The aim of this experiment is to find the pressure at which TiCo2Mo2Si3 (Cmcm) has a volume per atom of 12.587 Å³, with a tolerance of 0.020 Å³. The runs use r2SCAN+rVV10 in the unnamed plane-wave code. We can perform runs at 0, 2, 4 and 6 GPa, but at no other settings.

Starting at 4 GPa, the result is 12.694 Å³. Because pressure lowers the volume per atom, a result that is too high tells us which side to search next. The protocol takes 6 GPa and obtains 12.592 Å³. The result lies close enough to the target of 12.587 Å³, and the search stops after two runs.